For Li4Cd2GeSnS8 (Pm), the pressure is sought at which the band gap equals 2.093 eV, within 0.005 eV. Calculations with PBEsol, carried out in the unnamed plane-wave code, provide the answer. The available settings are restricted to 0, 0.5, 1 and 2 GPa, and no intermediate values can be computed.

The first run, at 0 GPa, gives 2.067 eV. The search began at a setting at the edge of the range, where the value proved too low. This leaves settings on a single side, of which 1 GPa comes next. Its result is 2.116 eV.

According to a straight line through the last two points, the target lies at about 0.53 GPa. Of the available settings, 0.5 GPa is nearest. It yields 2.092 eV. With 2.092 eV at 0.5 GPa, the target is met after three runs.